## Finding the pressure that gives VWAs2Cl2 (P-6m2) a chosen mean nearest-neighbour distance

For VWAs2Cl2 (P-6m2), the mean nearest-neighbour distance should reach 2.524 Å, within 0.002 Å. The pressure needed is found with PBE+D3(BJ) in VASP 6.6.1. Calculations are available only at 0, 2, 4 and 6 GPa.

The search starts at 0 GPa, which gives 2.547 Å.

4 GPa comes next and gives 2.529 Å. It was chosen because the value so far is too high and pressure usually brings the atoms closer together.

Through the last two results, a straight line meets the target at about 5.1 GPa, so the next run is at 6 GPa. It gives 2.521 Å.

The target of 2.524 Å falls between the results for the adjacent settings 4 GPa and 6 GPa, and neither is within the tolerance. Interpolation gives about 5.2 GPa. Of the settings available, 6 GPa is closest, with 2.521 Å.

Below, each run appears in the order in which it was made.

```
pressure (GPa)  mean nearest-neighbour distance (Å)
0                                             2.547
4                                             2.529
6                                             2.521
```